### Identifying a crystal of specified maximum zone-centre phonon frequency without LO shift among crystals of space group P3m1

The task is to identify which of 10 crystals of space group P3m1 has a maximum zone-centre phonon frequency without LO shift of 302.26 cm⁻¹, within 20.00 cm⁻¹. The maximum zone-centre phonon frequency without LO shift is calculated with AM05 in SIESTA 5.4.2, one candidate at a time. For each candidate, the bulk modulus is available from earlier calculations. The values are as follows.

| candidate | bulk modulus (GPa) |
|---|---|
| GaIn2Sb3 | 43.14 |
| Zn6Se5S | 71.77 |
| TiHgN2 | 135.83 |
| ZnSiN2 | 177.80 |
| Zn2HgS3 | 65.36 |
| In3SbP2 | 53.16 |
| Hg4Se3S | 53.32 |
| AlGaInAs3 | 63.22 |
| CdCuS2 | 66.15 |
| WMoN2 | 302.95 |

In earlier results for crystals of space group P3m1, the crystals with a higher bulk modulus mostly also have a higher maximum zone-centre phonon frequency without LO shift. The search makes use of this.

1. The search begins with Zn6Se5S, which gives 339.13 cm⁻¹.
2. Since the result is too high, the search moves to a lower bulk modulus. The candidate AlGaInAs3, whose bulk modulus is 63.22 GPa, gives 363.07 cm⁻¹.
3. Contrary to expectation, the result for AlGaInAs3 moves away from the target. Since the bulk modulus does not account for everything, the search is continued. Since the result is too high, the search moves to a lower bulk modulus. The candidate In3SbP2, whose bulk modulus is 53.16 GPa, gives 312.90 cm⁻¹.

This crystal therefore meets the target of 302.26 cm⁻¹, and the search concludes after three runs.